## On the pressure needed for a given lattice parameter c in WMo3Se2S6 (Cm)

At which pressure does the lattice parameter c of WMo3Se2S6 (Cm) reach 5.480 Å, within 0.004 Å? Calculations with PET-OMat-S+D3(BJ) in UPET answer this. Runs could be performed at 0, 1.5, 3 and 6 GPa and at no other settings.

To begin with, a run at 3 GPa gives 5.456 Å.

Here the value was too low, and pressure usually shortens the lattice parameters. The next setting chosen on that basis was 1.5 GPa, giving 5.478 Å. That result is within the tolerance, and no further runs were needed.